**Finding a given density of states near the Fermi level among crystals of space group I4/mmm**

The question is which of 8 crystals of space group I4/mmm has a density of states near the Fermi level of 0.273 states/eV per atom, within 0.010 states/eV per atom. The density of states near the Fermi level is calculated with TPSS in VASP 6.6.1, one candidate at a time. The geometries are taken from an earlier relaxation carried out with PBEsol.

The mean atomic mass of every candidate is already known and is listed below.

```
candidate  mean atomic mass (u)
La2CoO4                   57.25
BaRh2P2                   81.02
BaAl4                     49.05
LaAl4                     49.37
VAl3                      32.97
TaAl3                     65.47
NbAl3                     43.46
HfTi2N3                   52.71
```

Among crystals of space group I4/mmm, a higher mean atomic mass has generally gone together with a higher density of states near the Fermi level in earlier results, which helps to decide which candidate to try.

First to be calculated is HfTi2N3, which comes out at 0.359 states/eV per atom. Since the result lies above the target, the next candidate should have a lower mean atomic mass. The crystal NbAl3, with 43.46 u, gives 0.130 states/eV per atom. A linear estimate through the previous two points places the target at a mean atomic mass near 49.24 u. Of the untried candidates, LaAl4 with 49.37 u lies closest and comes out at 0.482 states/eV per atom. A straight line through the last two results puts the target at a mean atomic mass of about 45.86 u. Of the candidates left, BaAl4 comes nearest, at 49.05 u, and gives 0.270 states/eV per atom. With this the result falls inside the tolerance, which identifies the crystal that was looked for.